For ZrTi3O8 (Cm), the question is which biaxial strain in the (100) plane brings the density to 3.97 g/cm³ within 0.01 g/cm³. Calculations with MACE-MPA-0+D3(BJ) in MACE were used to find out. In practice, runs were possible at the following settings and no others: -3, -2, -1 and 0 %.

The search began with a run at -1 %, giving 3.94 g/cm³. It is known that stretching a crystal usually lowers its density. As the result up to this point was too low, this pointed towards -3 %, which gave 4.02 g/cm³. The last two runs, joined by a straight line, point to about -1.8 %. At -2 %, the closest setting to that, the value is 3.97 g/cm³. This lies close enough to the target of 3.97 g/cm³, and the search was therefore stopped after three runs.